**Solving for pressure at a prescribed volume per atom of HfSi5SnC5 (P3m1)**

Question: at which pressure does the volume per atom of HfSi5SnC5 (P3m1) reach 12.8 Å³, within 0.1 Å³? Answered by calculations with PET-OMat-S in UPET. Runs can be made only at 0, 5, 10 and 15 GPa.

The first run is at 0 GPa and gives 13.2 Å³.

The value so far is too high. Since pressure lowers the volume per atom, the next setting is 5 GPa, on the side this indicates. It gives 12.8 Å³.

This is close enough to the target, and the search ends here after two runs.